# Setting the strain along [010] under uniaxial stress to obtain a given volume per atom for MnFeCo5Pt (Pmmm)

We ask at which strain along [010] under uniaxial stress the volume per atom of MnFeCo5Pt (Pmmm) reaches 11.898 Å³ within 0.008 Å³, and answer this with PBE calculations in VASP. We compute this quantity only at -2, -1, 0, +1 and +2 %.

The first run, at +1 %, gives 11.984 Å³. So far the value is too high. The known trend that stretching a crystal usually gives it more volume points toward 0 %, and the run there produces 11.942 Å³. The straight line through the two most recent points crosses the target at roughly -1.0 %. Running at -1 %, as close as the settings allow, gives 11.899 Å³. This run satisfies the tolerance and completes the search.